The pressure that brings the maximum zone-centre phonon frequency without LO shift of Sr2ZnWO6 (Fm-3m) to 850 cm⁻¹ ± 3 cm⁻¹ is sought, using PET-OMat-S in UPET. Calculations can be set up at 0, 2, 4 and 8 GPa and at no other settings.

A first calculation at 0 GPa yields 830 cm⁻¹. The opening run at the end of the available range fell short of the target. With one side excluded, 4 GPa is tried next. It gives 856 cm⁻¹. The target lies between the results at 0 GPa and 4 GPa. The next run, at 2 GPa, gives 843 cm⁻¹. Look at 2 GPa and 4 GPa. No other setting lies between them. The target of 850 cm⁻¹ falls between their results. But both results miss the tolerance. So the search ends with 4 GPa as the closest, at 856 cm⁻¹. Drawing a straight line between the two results gives about 3.1 GPa.